Which biaxial strain in the (001) plane brings the volume per atom of In3Bi2Sb (Pmm2) to 28.399 Å³, within 0.030 Å³? Calculations with PBEsol in VASP can answer this. Runs are possible at -2, -1, 0, +1 and +2 % and at no other settings.

At +2 %, the calculation gives 29.043 Å³.

At this point the result is too high. It is known that stretching a crystal usually gives it more volume, so the search moves to +1 %. This gives 28.907 Å³.

A straight line through the last two runs reaches the target at about -2.7 %. The nearest available setting is -2 %, which gave 28.390 Å³.

This agrees with 28.399 Å³ within the tolerance, so no further runs are needed.